### The Fermi velocity of Mo (bcc) as a function of biaxial strain in the (111) plane

Calculations with AM05 in SIESTA serve to find the biaxial strain in the (111) plane that brings the Fermi velocity of Mo (bcc) to 8.12 ×10⁵ m/s, to within 0.01 ×10⁵ m/s. Calculations are available only at -2.25, -1.5, -0.75 and 0 %, so the answer must be chosen from these settings.

The first run, at 0 %, gives 8.06 ×10⁵ m/s. A value below the target at the extreme first setting leaves only the settings on one side. Of these, -1.5 % comes next and yields 8.17 ×10⁵ m/s. A linear estimate places the target at about -0.82 %. At -0.75 %, the nearest available setting, the result is 8.12 ×10⁵ m/s. This agrees with the target of 8.12 ×10⁵ m/s within the tolerance, so the search ends after three runs.

The following table summarizes every run in the sequence in which it was carried out.

| strain (%) | mean Fermi velocity (×10⁵ m/s) |
|---|---|
| 0 | 8.06 |
| -1.5 | 8.17 |
| -0.75 | 8.12 |